**A screen of crystals of three elements by band gap**

In this part we want to find which of 15 crystals of three elements has a band gap of 6.35 eV, within 0.30 eV. The band gap is calculated for one candidate at a time with LDA in the unnamed code.

The table below lists the mean atomic mass of each candidate, which we already know.

| candidate | structure | mean atomic mass (u) |
|---|---|---|
| BaZrO3 | cubic perovskite | 55 |
| BiClO | P4/nmm | 87 |
| SrAgO3 | cubic perovskite | 49 |
| CaTiO3 | cubic perovskite | 27 |
| SrWO4 | I4_1/a | 56 |
| RbCaF3 | cubic perovskite | 37 |
| AlPO4 | I-4 | 20 |
| GaIn15O24 | R-3 | 54 |
| BHO2 | P2_1/c | 11 |
| CaSnO3 | R-3 | 41 |
| LiGaO2 | R-3m | 27 |
| GeSb2Te4 | I-4m2 | 118 |
| Mg2ZnO3 | P-3m1 | 27 |
| BiBrO | P4/nmm | 102 |
| YNi4Si | Cmmm | 59 |

Previous results for crystals of three elements suggest that the mean atomic mass and the band gap tend to move in opposite directions: a higher mean atomic mass mostly means a smaller band gap. We let this guide our choice.

For BiClO, our first candidate, we get a band gap of 2.59 eV.

This is lower than we want, so we went to RbCaF3, whose mean atomic mass of 37 u is lower. We get 6.64 eV.

That is close enough, so this is the one.